Calculations with PBEsol in VASP 6.6.1 are used to determine the shear strain between [001] and [010] at which GeSnO4 (Cmmm) reaches a mean nearest-neighbour distance of 1.9154 Å, allowing a deviation of 0.0007 Å. Calculations are available only at 0, +1.8, +3.6 and +5.4 %, so the answer can be given only in terms of these settings.

The first run, at 0 %, gives 1.9289 Å. The opening run used a setting at the limit of the range, and its value turned out to be too high. This left only one side of the range open, so the search moved on to +1.8 %, where the value was 1.9244 Å. The last two runs, joined by a straight line, suggest that the target lies at about +5.4 %. The next run therefore uses +5.4 %, the nearest setting available, and gives 1.9158 Å. The result is thus within the tolerance, which concludes the search after three runs.